The task here is to find the biaxial strain in the (010) plane that brings the mean nearest-neighbour distance of GaCuTeS (I2_12_12_1) to 2.386 Å, with a tolerance of 0.001 Å. The answer comes from calculations with PBE+D3(BJ) using CP2K. Calculations are available only at the following settings: -2.4, -1.6, -0.8 and 0 %.

We start at -2.4 % and obtain 2.380 Å.

The value so far is too low. Since stretching a crystal usually moves its atoms apart, the next setting should lie on the side this indicates, so we try -0.8 %. It gives 2.386 Å. That is close enough to 2.386 Å, and the search stops after two runs.